Identification among crystals of four elements of a crystal with a given band gap

From a set of 13 crystals of four elements, a crystal with a band gap of 0.429 eV (tolerance 0.100 eV) is sought. The calculations are carried out with PBE in Quantum ESPRESSO 7.5, for one candidate at a time. The formation energy of each candidate is known from earlier calculations and is listed below.

| candidate | structure | formation energy (eV/atom) |
|---|---|---|
| Al2GaBN4 | Aem2 | −0.93 |
| YAl2InO6 | R32 | −2.69 |
| LuScTa2O8 | P2 | −3.24 |
| Ag2SnPbI6 | P4/m | −0.26 |
| MgIn4CdO8 | F-43m | −1.61 |
| Al6InAs6P | Imm2 | −0.46 |
| Ni2RhIrMo12 | Fm-3 | 0.00 |
| Ti2VSi5Ge | I4mm | −0.33 |
| Al6Sb2As3P | P3m1 | −0.36 |
| ScZrTaV | Pmm2 | 0.26 |
| Al4BiAs3O12 | R3m | −1.97 |
| Mn2Fe4CoNi | Pmmm | 0.04 |
| Ca2LiInO4 | P4/mmm | −1.95 |

Earlier results for crystals of four elements show that those with a higher formation energy mostly have a smaller band gap. This trend guides the choice of the next candidate. The initial calculation, for Ti2VSi5Ge, returns 0.000 eV. Too low. The search turns to Al6InAs6P, whose formation energy of −0.46 eV/atom is lower, and finds 1.284 eV. Too high, so Al6Sb2As3P is tried next, with a higher formation energy of −0.36 eV/atom. Its result is 0.372 eV. This crystal therefore meets the target of 0.429 eV within the tolerance and is the one sought.